Adjusting share of Se replaced by S to reach a target mean nearest-neighbour distance in HgSe (wurtzite)

The task is to find the share of Se replaced by S that brings the mean nearest-neighbour distance of HgSe (wurtzite) to 2.584 Å within 0.005 Å. To this end, calculations were performed with PBEsol in GPAW. Runs are possible at 0, 25, 50, 75 and 100 % and at no other settings.

The initial run was made at 75 % and produced 2.563 Å. The result lies below the target. Since one run alone does not indicate the direction of change, a further calculation was performed at 25 %. It gave 2.609 Å. A linear estimate from the last two results places the target at about 52 %. The run was made at 50 %, the closest setting available, and yielded 2.582 Å. This value agrees with the target of 2.584 Å within the tolerance, and the search ends here.